## A search among films that contain sulfur for a crystal with a given ionisation energy

The ionisation energy of 8 films that contain sulfur is to be calculated with HSE06 in VASP, one candidate at a time, until one meets 6.34 eV within 0.04 eV. The calculations start from structures that had already been relaxed with PBE. The band gap of each candidate is known from earlier calculations and is listed in the following table.

| candidate | crystal structure | film | band gap (eV) |
|---|---|---|---|
| CuSbS2(010) | Pnma | 9.6 Å | 1.47 |
| BaZrS3(100) | Pnma | 10.8 Å | 1.83 |
| ZnAlInS4(11-20) | R3m | 7.9 Å | 2.46 |
| Pb3SeS2(11-20) | P-3m1 | 4.3 Å | 2.37 |
| Cd2HgSeS2(11-20) | P3m1 | 4.3 Å | 2.61 |
| HgS(10-10) | P6_3mc | 7.4 Å | 1.29 |
| Al2CS(11-20) | R3m | 5.2 Å | 0.76 |
| Hg3TeSeS(11-20) | P3m1 | 4.5 Å | 1.94 |

Since earlier results for films that contain sulfur show a larger band gap mostly accompanying a higher ionisation energy, the search among them relied on this tendency.

We begin with Hg3TeSeS(11-20), which gives 5.86 eV.

This is too low, so a crystal with a larger band gap comes next: Pb3SeS2(11-20), whose band gap is 2.37 eV. It gives 5.28 eV.

The result for Pb3SeS2(11-20) runs against the rule of thumb and away from the target, indicating that the band gap does not fully determine it. The search proceeds. To raise the result, we choose a crystal with a larger band gap, Cd2HgSeS2(11-20) at 2.61 eV, which gives 6.35 eV.

The search thus ends with this crystal as the one that was sought.